For TaNbB2 (Amm2), the mean nearest-neighbour distance depends on the shear strain between [001] and [100]. Using PBEsol in GPAW 26.7.0, we search for the shear strain between [001] and [100] that gives 2.120 Å, within 0.001 Å. Consider only 0, +0.75, +1.5 and +2.25 %, since runs at any other setting are not possible here.

At 0 %, the calculation yields 2.134 Å.

At the outermost setting the value is too high. The remaining candidates all lie on one side, and the next is +1.5 %. This run gives 2.124 Å.

A linear estimate based on the last two runs gives about +2.10 %. At +2.25 %, the nearest available setting, the result is 2.119 Å.

The value is accepted. In total, three runs were made.